# Search for the strain along a shortest lattice vector under uniaxial stress that gives GaInSe2 (single layer) a target band gap

At which strain along a shortest lattice vector under uniaxial stress does GaInSe2 (single layer) have a band gap of 1.800 eV? A deviation of up to 0.010 eV is accepted. The search uses HSE03 calculations run in VASP 6.6.1. Before these calculations, all structures were relaxed with PBE. Calculations can be performed at 0, +0.8, +1.6 and +3.2 % and at no other setting.

Run 1: +1.6 %. Result: 1.927 eV.

The value is too high. A single run cannot show the direction. So a second run is made at +3.2 %, giving 1.800 eV.

The target of 1.800 eV is met within the tolerance. The search stops here.